### Step by step: matching a target minimum optical phonon frequency among crystals of space group P3m1

We have 13 crystals of space group P3m1, and we want to find one with a minimum optical phonon frequency of 95.56 cm⁻¹, within 3.00 cm⁻¹. The minimum optical phonon frequency is calculated with LDA in Quantum ESPRESSO, one candidate at a time. Earlier calculations give us the bulk modulus of every candidate. These values are collected in the following table.

```
candidate   bulk modulus (GPa)
YScAlN3                    215
MgZn2Se3                    64
Ga2BP3                     106
YScGaN3                    206
Al3AsP2                     85
AlB2SbP2                   112
BeCd2Te2Se                  50
ZnCd2Te2Se                  50
Al4AsP3                     86
YScInN3                    198
Y2Al3GaN6                  220
Sc2Al3GaN6                 248
GaB2P3                     129
```

When we choose among the candidates, a pattern from earlier results helps. In crystals of space group P3m1, those with a higher bulk modulus mostly also have a higher minimum optical phonon frequency.

The first candidate is Ga2BP3. Its minimum optical phonon frequency comes out as 75.47 cm⁻¹. Too low. So the next pick has a higher bulk modulus. GaB2P3, with 129 GPa, gives 106.04 cm⁻¹. From a straight line through the two most recent results, we aim for a bulk modulus of about 121 GPa. The nearest candidate left is AlB2SbP2, at 112 GPa, and the calculation gives 93.98 cm⁻¹. This lies close enough to 95.56 cm⁻¹, so the search ends with this crystal after three runs.